The question was at which share of Sr replaced by Ba the lattice parameter a of SrO2 (Cmcm) reached 5.18 Å, within 0.02 Å. We answered it with r2SCAN+rVV10 calculations in the unnamed plane-wave code. The answer had to come from runs at 0, 6.25, 12.5 and 25 %. Those were the only settings allowed.

The first run was at 6.25 %. It gave 5.10 Å. This was too low. With one run only, the direction was unknown. A run at 25 % gave 5.35 Å. A linear estimate put the target at about 12.3 %. The next run used 12.5 %, the nearest setting. Result: 5.19 Å. With 5.19 Å at 12.5 %, the target was met. In total we made three runs.

The table below lists all runs in the order they were made.

| share replaced (%) | a (Å) |
|---|---|
| 6.25 | 5.10 |
| 25 | 5.35 |
| 12.5 | 5.19 |